# Searching among crystals of space group R3m for a crystal with a chosen density

Calculations at the SevenNet-0 level in SevenNet are used here to find, one by one, which of 10 crystals of space group R3m has a density of 5.361 g/cm³, within 0.090 g/cm³.

For all candidates the mean atomic mass is known in advance, as the table shows.

```
candidate	mean atomic mass (u)
TaSi4C5	35.33
SrNb3O6	46.23
GeSnCO	54.84
CdPbTeSe	131.55
ZnSnBi2	150.51
Fe2Co2Ni	57.65
ZnCdTeSe	96.09
MgCdS2	50.21
GeTe	100.11
Sc3InBN5	33.05
```

Among crystals of space group R3m, a higher mean atomic mass has mostly gone with a higher density in earlier results, and the choice here follows this.

The search begins with SrNb3O6, which gives 6.159 g/cm³. Too high. Next is Sc3InBN5, whose mean atomic mass of 33.05 u is lower, with a result of 5.314 g/cm³. With this result the crystal that was looked for has been found.